We determine the biaxial strain in the (0001) plane at which the volume per atom of Si4SnC5 (P3m1) reaches 11.39 Å³ within 0.04 Å³, using PBE calculations in VASP. Calculations are available only at the following settings: -3.6, -2.4, -1.2 and 0 %.

The first run, at 0 %, gives 11.60 Å³. The current value is too high. Since stretching a crystal usually gives it more volume, the next run uses −1.2 % and gives 11.36 Å³. The target of 11.39 Å³ is thus reached within tolerance after two runs.